Screening crystals that contain arsenic by transverse speed of sound

Here the task is to find, among 10 crystals that contain arsenic, a crystal whose transverse speed of sound is 2.744 km/s, with a tolerance of 0.070 km/s. Each candidate is calculated separately with PBEsol, running VASP. I start from the mean nearest-neighbour distance of the candidates, which is known from earlier calculations:

```
candidate          mean nearest-neighbour distance (Å)
B6Sb5As (Cm)                                     2.180
TaAs2 (I4/mmm)                                   2.760
WAs2 (I4/mcm)                                    2.560
Ca2MgAsN (P4/mmm)                                2.417
RbSr2AsI2 (P-6m2)                                3.319
AlIn3SbAsP2 (Cm)                                 2.510
Al3As2P (Cmc2_1)                                 2.399
La4AsN3 (Pm-3m)                                  2.760
LiAsSe2 (P4/mmm)                                 2.628
B7As2P3N2 (Imm2)                                 1.857
```

Among crystals that contain arsenic, a larger mean nearest-neighbour distance has mostly gone with a lower transverse speed of sound in earlier results, so I let that steer the search.

The first candidate is Al3As2P. It gives 3.486 km/s.

That is too high, so I turn to a crystal with a larger mean nearest-neighbour distance: LiAsSe2, at 2.628 Å. It gives 2.601 km/s.

A linear estimate from the last two runs gives a mean nearest-neighbour distance of about 2.591 Å. The closest candidate still available is WAs2, at 2.560 Å, and it comes out at 2.702 km/s.

The result lies within the tolerance of the target, which makes this the crystal I wanted.